**Looking through crystals that contain molybdenum for a given Young's modulus**

Among 11 crystals that contain molybdenum, which one reaches a Young's modulus of 393 GPa within 10 GPa? The Young's modulus is calculated for a single candidate at a time, using PET-OMat-S in UPET. From earlier calculations, the volume per atom of each candidate is already known, and the table below lists these values.

```
candidate    structure  volume per atom (Å³)
Zr2HfMoO8         Pmm2                  11.1
TaAlMoC         P6_3mc                  14.1
FeMoGe2           P2_1                  14.5
WMoO6              P-1                  14.0
TaMo5N6             Cm                  10.3
Nb5MoN6          P-6m2                  10.8
Nb2Mo3            C2/m                  16.7
Ni3MoSi2Ge2         Pm                  13.8
Ta2CrMoP4           Pm                  15.0
Ti2CrMo5N8        P3m1                   9.8
Ta2WMo2             Cm                  16.7
```

Among crystals that contain molybdenum, a larger volume per atom has mostly gone together with a lower Young's modulus in earlier results. This helps us decide which candidate to try.

Ti2CrMo5N8 goes first, with a Young's modulus of 463 GPa. To bring the result down, we choose Zr2HfMoO8, whose volume per atom is larger at 11.1 Å³. The calculation gives 227 GPa. A straight line through the last two results puts the target at a volume per atom of about 10.2 Å³. Of the candidates left, TaMo5N6 comes nearest (10.3 Å³), and it gives 400 GPa. This crystal meets the target of 393 GPa within the tolerance, which ends the search after three runs.